Which of the crystals that contain silicon has the wanted volume per atom

I looked for a volume per atom of 14.08 Å³, within 0.10 Å³, among 13 crystals that contain silicon. Each candidate was calculated in turn, using optB88-vdW in SIESTA.

Each candidate's mean atomic mass was already available:

```
candidate,structure,mean atomic mass (u)
LuSiO,R-3m,73
Ti3Ni3SiGe2,P-6,55
NiIr3Si3Ge,Pm,99
Nb3MoSi8,P2/m,50
NiSi2,fluorite,38
ScNbSi2,Pmn2_1,49
SiC,zinc blende,20
HfTiSiGe,P2_1/m,82
SiPbN2,P3m1,66
CoMoSi,half-Heusler,61
WMoSi2Ge2,P4/mmm,80
SiO2,P6_222,20
ZrTiNi4Si4,Cmmm,49
```

For crystals that contain silicon, earlier results show a clear trend. A higher mean atomic mass usually means a larger volume per atom. So I picked candidates with that in mind.

HfTiSiGe came first, with a result of 16.90 Å³.

The result was above the target. So I went to a lower mean atomic mass and chose ScNbSi2 (49 u). That gave 16.77 Å³.

Too high. Next was SiO2, with a lower mean atomic mass of 20 u. The result was 14.01 Å³.

This one fits, so I stopped here.